### Screening films that contain fluorine by net spin moment per atom

We calculate the net spin moment per atom of 8 films that contain fluorine one by one with PBE in Quantum ESPRESSO 7.5 until one reaches 0.294 μB within 0.010 μB.

For each candidate, the mean nearest-neighbour distance is already known from earlier calculations:

| candidate | crystal structure | film | mean nearest-neighbour distance (Å) |
|---|---|---|---|
| Rb2LiFeF6(11-20) | P-3m1 | 6.1 Å | 2.0850 |
| LiFeF4(100) | Cmmm | 9.7 Å | 1.8795 |
| AlFeF5(100) | Immm | 3.6 Å | 1.8031 |
| VBiN2F2(010) | Cmmm | 15.1 Å | 2.0025 |
| Rb2KCrF6(110) | Fm-3m | 9.5 Å | 2.1891 |
| CrCuF4(100) | Cmmm | 6.8 Å | 1.9648 |
| MgNiF4(100) | Cmmm | 6.6 Å | 1.9579 |
| Cs2TlFeF6(110) | Fm-3m | 13.3 Å | 2.2386 |

The search relies on earlier results for films that contain fluorine, in which a larger mean nearest-neighbour distance mostly comes with a smaller net spin moment per atom. The search begins with CrCuF4(100). Its net spin moment per atom is 0.674 μB. The last value lies above the target, so the next candidate needs a larger mean nearest-neighbour distance. We choose Rb2KCrF6(110) (2.1891 Å), which gives 0.300 μB. This crystal meets the criterion, and the search closes.